I searched for the strain along [110] under uniaxial stress at which the calculated mean nearest-neighbour distance of Si (diamond) equals 2.3680 Å within 0.0001 Å. All runs used PBE in VASP. I could run the calculations only at the following settings: -2, -1, 0, +1 and +2 %.

My first calculation was made at 0 % and gave 2.3678 Å. The last result was too low, and because stretching a crystal usually moves its atoms apart, the following run used +1 %. It returned 2.3683 Å. The search ended without a match. The target of 2.3680 Å falls between the results for the neighbouring settings 0 % and +1 %, but both lie outside the tolerance. I report 0 % as the closest, at 2.3678 Å, and linear interpolation places the target near +0.4 %.